### Screening of elemental crystals for a target Fermi velocity

This record covers a search among 9 elemental crystals for a Fermi velocity of 4.1 ×10⁵ m/s within 0.5 ×10⁵ m/s. The Fermi velocity of each candidate was calculated individually, using TPSS in VASP 6.6.1.

The table below records the volume per atom of each candidate, as obtained in earlier calculations.

```
candidate    volume per atom (Å³)
W (bcc)                      16.0
Pd (hcp)                     14.9
Nb (bcc)                     17.9
Co (fcc)                     10.6
Sn (I4/mmm)                  26.9
Ti (fcc)                     17.0
Sb (Pm-3m)                   29.6
Rh (hcp)                     13.9
Ta (fcc)                     18.5
```

The choice was guided by earlier results for elemental crystals, among which a larger volume per atom mostly went with a higher Fermi velocity.

The first candidate was Nb, with a Fermi velocity of 5.7 ×10⁵ m/s. With the result too high, the search moved to a smaller volume per atom: W (16.0 Å³), which gave 8.1 ×10⁵ m/s. W did not follow the rule of thumb: its result moved away from the target. The volume per atom alone was therefore not decisive, and further candidates were calculated. To bring the value down, a smaller volume per atom was needed. Co, at 10.6 Å³, was calculated and returned 3.9 ×10⁵ m/s. The result met the target of 4.1 ×10⁵ m/s within the tolerance, so this was the crystal being sought.